I look for the biaxial strain in the (001) plane at which the density of CsPbI3 (Pnma) comes to 4.949 g/cm³, within 0.007 g/cm³, using HSE06 in VASP. My calculations cover -0.75, 0, +0.75 and +1.5 % and nothing else.

Starting at −0.75 %, I get 5.081 g/cm³. The value so far is too high. Since stretching a crystal usually lowers its density, I moved to +0.75 %, which gave 4.994 g/cm³. A linear estimate from the last two runs puts the target near +1.53 %, so I run at +1.5 %, the closest available setting. It gives 4.950 g/cm³. This is within the tolerance, so I stopped after three runs.